**Finding the strain along [100] under uniaxial stress that gives LaLu2YO6 (Pm) a chosen uniaxial stress**

The aim is to find the strain along [100] under uniaxial stress at which the uniaxial stress of LaLu2YO6 (Pm) reaches -2.7 GPa, within 0.3 GPa. Calculations with r2SCAN in VASP answer this. Each calculation must use one of the settings -2, -1, +1 and +2 %. Settings outside this list are not available.

At +1 %, the result is 1.3 GPa.

The value obtained so far was too high. It is known that more stretching needs more tensile stress. The next run therefore used -2 %, on the side this points to. It gave -2.6 GPa. With this result, the target of -2.7 GPa is met within the tolerance. The search is complete.